The target is a density of 9.137 g/cm³ for WP2 (C2/m), within 0.020 g/cm³. The setting to vary is the strain along [010] under uniaxial stress. Each run uses PET-MAD-S 1.6 in UPET 0.3.1. The search is limited to the settings -3, -1.5, 0, +1.5 and +3 %.

The search begins at 0 %. This gives 9.257 g/cm³.

The value so far is too high. We know that stretching a crystal usually lowers its density. The next setting is therefore +1.5 %. It gives 9.167 g/cm³.

The last step went the right way but not far enough. So the next run is at +3 %, further on. It gives 9.084 g/cm³.

The search ends without a match. Neighbouring settings +1.5 % and +3 % bracket the target 9.137 g/cm³. Both results lie outside the tolerance. Setting +1.5 % comes closest, with 9.167 g/cm³. Interpolating between the two gives about +2.0 %.